Finding the strain along [100] under uniaxial stress that gives GaAl3As4 (Amm2) a set density

Using the unnamed code with r2SCAN+D3(BJ)-ATM, we change the strain along [100] under uniaxial stress for GaAl3As4 (Amm2) until its density lies within 0.006 g/cm³ of 4.172 g/cm³. Only -3, -1.5, 0, +1.5 and +3 % are available as settings for the runs.

At -3 %, the first result is 4.203 g/cm³. The value so far is too high. Since stretching a crystal usually lowers its density, the next setting is 0 %, which gives 4.135 g/cm³. A straight line through the last two results points to roughly -1.6 %. We take -1.5 %, the nearest setting available, and get 4.168 g/cm³. That meets the target 4.172 g/cm³ within the tolerance. Search complete after three runs.

Below are the runs described above, in order of execution.

| strain (%) | density (g/cm³) |
|---|---|
| -3 | 4.203 |
| 0 | 4.135 |
| -1.5 | 4.168 |